This search runs through 13 films that contain magnesium one by one. It stops at an ionisation energy of 4.595 eV, within 0.100 eV. All calculations use LDA in SIESTA.

The table lists the band gap for each candidate. The values come from earlier calculations.

<table>
<tr><th>candidate</th><th>crystal structure</th><th>film</th><th>band gap (eV)</th></tr>
<tr><td>MgCdTeS(11-20)</td><td>R3m</td><td>8.6 Å</td><td>1.9</td></tr>
<tr><td>Mg4CdO5(010)</td><td>Immm</td><td>6.5 Å</td><td>2.4</td></tr>
<tr><td>MgZnSeS(11-20)</td><td>P3m1</td><td>16.1 Å</td><td>2.4</td></tr>
<tr><td>Ca3Mg2Cl10(001)</td><td>–</td><td>10 Å, Mg at the surface</td><td>4.8</td></tr>
<tr><td>Mg2Zn3F10(001)</td><td>–</td><td>8 Å, Mg at the surface</td><td>4.4</td></tr>
<tr><td>MgZnO2(001)</td><td>–</td><td>12 Å, Zn at the surface</td><td>1.3</td></tr>
<tr><td>MgF2(100)</td><td>rutile</td><td>13.9 Å</td><td>6.4</td></tr>
<tr><td>MgCdTe2(11-20)</td><td>P3m1</td><td>6.9 Å</td><td>2.3</td></tr>
<tr><td>MgZn3O4(11-20)</td><td>P3m1</td><td>4.8 Å</td><td>2.1</td></tr>
<tr><td>Mg3Zn2O5(110)</td><td>–</td><td>7 Å, Zn at the surface</td><td>1.0</td></tr>
<tr><td>MgPbTeSe(11-20)</td><td>R3m</td><td>6.4 Å</td><td>0.4</td></tr>
<tr><td>MgO(110)</td><td>rock salt</td><td>9.0 Å</td><td>2.1</td></tr>
<tr><td>Mg2ZnCdO4(001)</td><td>–</td><td>12 Å, Cd at the surface</td><td>0.6</td></tr>
</table>

For films that contain magnesium, band gap and ionisation energy tend to rise together. Earlier results show a larger band gap mostly paired with a higher ionisation energy. This steers the choice.

First up: Mg2Zn3F10(001), with a calculated ionisation energy of 7.092 eV.

The result exceeds the target. So the search moves to a smaller band gap, picking MgZnO2(001) (1.3 eV). The result is 5.734 eV.

The value lies above the target. A candidate with a smaller band gap is needed. MgPbTeSe(11-20), at 0.4 eV, gives 4.589 eV.

This crystal fits the requirement. No further candidates are needed.